The workflow calculates the density of states near the Fermi level of 9 crystals of space group Cm, one at a time. It stops when a result lies within 0.01 states/eV per atom of 0.42 states/eV per atom. The calculations use LDA in FLEUR MaX-R8.1. The crystal structures were relaxed beforehand with PBE+D3(BJ).

The table below gives the known mean atomic mass of each candidate.

```
candidate	mean atomic mass (u)
NbWS4	67.5
TiSnSe3S	72.6
NbMoSe4	84.1
Cd2SbPTe6	114.3
ZrMo2S6	52.8
TaMoS4	67.5
NbMoS4	52.8
TiMoS4	45.3
ZrSnSe2S2	72.0
```

In earlier results for crystals of space group Cm, the mean atomic mass and the density of states near the Fermi level mostly move in opposite directions. Candidates with a higher mean atomic mass are therefore expected to have a lower density of states near the Fermi level. This guides the choice.

Candidate one is ZrMo2S6. It yields 0.61 states/eV per atom. The target is lower than this result. The next choice is NbMoSe4, whose mean atomic mass is higher, at 84.1 u. It gives 0.56 states/eV per atom. Since the value is too high, the next crystal needs a higher mean atomic mass. Cd2SbPTe6 has a mean atomic mass of 114.3 u. Its calculated value is 0.39 states/eV per atom. The search is complete, and it did not find the wanted crystal. Its mean atomic mass should fall between 84.1 u and 114.3 u, given the results and the rule used to choose candidates. No remaining candidate falls there. The closest result, 0.39 states/eV per atom, belongs to Cd2SbPTe6. This took three runs in all.